We look for the share of S replaced by Te at which AgCSN (R3m) has a mean nearest-neighbour distance of 1.627 Å, within 0.006 Å, and run HSE06 calculations in the unnamed code to find it. We can run the calculations only at 0, 33.3, 66.7 and 100 %.

We start at 100 % and get 1.661 Å. Our first run sits at an extreme setting, and its value comes out too high. Only settings on one side remain, so we try 66.7 % next, which gives 1.624 Å. With this result inside the tolerance, the search is complete. Interpolating between the runs, exactly 1.627 Å lies at about 69.4 %.